### Finding the strain along [1-100] under uniaxial stress that gives MgSe (wurtzite) a wanted mean nearest-neighbour distance

We want the mean nearest-neighbour distance of MgSe (wurtzite) to be 2.572 Å, within 0.001 Å, and vary the strain along [1-100] under uniaxial stress to get there. The calculations use PET-MAD-S 1.6 in UPET 0.3.1. The available settings are -2.25, -1.5, -0.75 and 0 %. Runs at other values are not possible.

A first calculation at 0 % gives 2.578 Å.

Current value: too high. Because stretching a crystal usually moves its atoms apart, the search moves toward -0.75 %. Result: 2.572 Å.

The result falls within the tolerance. No further runs are needed.